Among 9 crystals of space group P-6m2 that contain selenium, a crystal with a c-axis Drude plasma energy of 2.04 eV is sought, with a tolerance of 0.03 eV. Each candidate is calculated in turn, using PBE+D3(BJ) in VASP.

The volume per atom of each candidate is known from earlier calculations. The following table lists these values.

```
candidate  volume per atom (Å³)
ReSnSe4                   22.27
TaMoSe4                   20.33
WSnSe4                    22.33
TaSnSe4                   22.76
MoSnSe4                   22.17
TaWSe4                    20.60
TaWSe2S2                  19.27
WSnSe2S2                  20.74
NbMoSe4                   20.39
```

Among crystals of space group P-6m2 that contain selenium, a larger volume per atom mostly goes with a higher c-axis Drude plasma energy, as earlier results show. The search uses this to choose the next candidate.

The first calculation is for WSnSe4. It yields a c-axis Drude plasma energy of 0.80 eV. A result that is too low calls for a larger volume per atom. The candidate TaSnSe4 has 22.76 Å³. It yields 2.03 eV. With this result, the target of 2.04 eV is met within the tolerance. The crystal sought has thus been found.